# Tuning the density of TaNbP2 (Pmm2) by biaxial strain in the (001) plane

Task: find the biaxial strain in the (001) plane at which TaNbP2 (Pmm2) has a density of 9.027 g/cm³ (tolerance 0.020 g/cm³). Calculations are run with PBEsol in GPAW. Only the settings -3, -2, -1 and 0 % are available for calculation.

The search begins at 0 %, which gives 8.982 g/cm³.

The value so far is too low. Since stretching a crystal usually lowers its density, the next setting was taken on the side this indicates: −1 %, which gave 9.076 g/cm³.

The results for the neighbouring settings −1 % and 0 % enclose the target of 9.027 g/cm³, but neither lies within the tolerance, so no suitable setting was found. The nearer of the two is 0 %, which gave 8.982 g/cm³. Interpolating linearly, the target is reached at about −0.5 %.